Pressure as a control on the Drude plasma energy of Rb (bcc)

Which pressure gives Rb (bcc) a Drude plasma energy of 4.173 eV, within 0.010 eV? We answer this with PBEsol calculations in the unnamed plane-wave code. Runs are available at 0, 1.5, 3, 4.5 and 6 GPa and at no other setting, so the answer must be one of these.

At 0 GPa, our first run yields 3.801 eV.

Our first choice is the setting at one end of the range, and the result is too low. Only one side is left to search. We continue with 1.5 GPa, which gives 4.064 eV.

We are moving toward the target, but too slowly. A run further on, at 3 GPa, gives 4.142 eV.

The direction is right and the step too short, so we continue to 4.5 GPa and obtain 4.148 eV.

The last step goes the right way but not far enough, so we move on to 6 GPa. It gives 4.174 eV.

This is within the tolerance, so the search stops here.

Interpolating between the runs, we would reach exactly 4.173 eV at about 5.94 GPa.